For CoNi2Cu2 (R3m), the aim is to find the biaxial strain in the (0001) plane at which the volume per atom comes to 11.55 Å³, within 0.02 Å³, using MACE-MPA-0 calculations in MACE. Only the settings -1.5, -0.75, 0, +0.75 and +1.5 % were available for the runs.

The first run, at -1.5 %, gives 11.05 Å³. It is known that stretching a crystal usually gives it more volume. With the present value too low, the next run therefore uses -0.75 %, which yields 11.17 Å³.

According to a linear estimate from the last two runs, the target lies near +1.63 %. The closest available setting, +1.5 %, gives 11.54 Å³. Here the tolerance is met, and the search stops after three runs in total.